Goal: pick, from 12 crystals that contain selenium, a crystal with a minimum direct gap of 3.438 eV within 0.070 eV. The minimum direct gap comes from PBE runs in GPAW, one candidate at a time.

The following table gives the formation energy of the candidates, taken from earlier calculations.

| candidate | structure | formation energy (eV/atom) |
|---|---|---|
| V3GeTe5Se | Fmm2 | -0.26 |
| Zn3Cd5SeS7 | P3m1 | -0.68 |
| ZnCd3Se2S2 | Pm | -0.64 |
| Cs5AgSe3 | P-62m | -0.87 |
| Mg2HgTe2Se | I-4m2 | -0.75 |
| NaBiSe2 | Fd-3m | -0.73 |
| MgGaSe2I | P2/m | -0.59 |
| SiSnSe4 | Fmm2 | -0.30 |
| Zn5HgSe3S3 | P3m1 | -0.64 |
| Li3PSe2S2 | Fmm2 | -0.85 |
| SnSe2O6 | P2_1/c | -1.04 |
| Cd4Te3Se | P-43m | -0.50 |

For crystals that contain selenium, earlier results link a higher formation energy to a smaller minimum direct gap in most cases, and the search follows this trend.

The first candidate is Cs5AgSe3, with a minimum direct gap of 1.074 eV. To raise the value, we pick a crystal with a lower formation energy, SnSe2O6 at -1.04 eV/atom. It gives 3.391 eV. The result lies within the tolerance, so this is the crystal we look for, found after two runs.